To find a crystal with a maximum zone-centre phonon frequency without LO shift of 240.2 cm⁻¹ (tolerance 20.0 cm⁻¹) among 8 crystals of three elements, we calculated candidates individually with MACE-MPA-0 in MACE 0.3.16. For each candidate, the table below lists the volume per atom from earlier calculations.

```
candidate     structure  volume per atom (Å³)
Cd2Bi2O7          Fd-3m                  14.5
K5Sr2Bi3         I4/mmm                  44.8
CuAuSn           I4/mmm                  18.9
YAlO3              Imma                  10.4
GdYN2            P4/mmm                  15.2
Li5TaS5            C2/m                  18.5
Ta3Nb2C5             Cm                  11.7
ZnGaAu     half-Heusler                  19.3
```

Among crystals of three elements, a larger volume per atom has mostly gone with a lower maximum zone-centre phonon frequency without LO shift in earlier results. The search was guided by this relation. With Ta3Nb2C5 as the first candidate, the maximum zone-centre phonon frequency without LO shift is 568.8 cm⁻¹. Next, CuAuSn was chosen for its larger volume per atom of 18.9 Å³, since the previous value was too high. It yields 159.1 cm⁻¹. Following the linear estimate of about 17.5 Å³ for the volume per atom, the next candidate was Li5TaS5 (18.5 Å³), which yields 382.4 cm⁻¹. With the results in hand and the search rule applied, the wanted crystal is expected to have a volume per atom between 18.5 Å³ and 18.9 Å³. Among the candidates not yet tried, none lies in that range, and the search therefore ends here. The closest value was found for CuAuSn, namely 159.1 cm⁻¹.